# A target ionisation energy among films with (010) faces

The aim is to find, among 11 films with (010) faces, one with an ionisation energy of 5.45 eV, within a tolerance of 0.04 eV. The calculations use PBEsol in GPAW and are done one candidate at a time. The band gap of each candidate is known from earlier calculations and is listed below.

| candidate | crystal structure | film | band gap (eV) |
|---|---|---|---|
| B4PN3(010) | Cm | 6.8 Å | 2.0 |
| Zn5Te4Se(010) | Cm | 4.2 Å | 2.4 |
| ZnCd2Hg2S5(010) | Cm | 6.1 Å | 1.4 |
| Al2CdSnSb4(010) | Cm | 9.0 Å | 0.3 |
| Mg2ZnHg2Te5(010) | Cm | 4.5 Å | 2.0 |
| Si4GeC3(010) | Cm | 6.4 Å | 0.6 |
| YS2(010) | C2/m | 6.4 Å | 1.6 |
| AlIn5As6(010) | Cm | 12.7 Å | 0.7 |
| AlBN2(010) | Pmc2_1 | 20.1 Å | 2.0 |
| In2SiSnO7(010) | Cm | 4.4 Å | 1.8 |
| Na2ZnSnO4(010) | C2/m | 4.7 Å | 0.2 |

We rely on a trend seen in earlier results for films with (010) faces. Those with a larger band gap mostly have a higher ionisation energy.

First we calculate AlBN2(010), which gives 5.29 eV.

Since the value falls short of the target, Zn5Te4Se(010) was taken next because of its larger band gap of 2.4 eV. The result is 5.44 eV.

That matches the target of 5.45 eV, so this crystal is the one sought.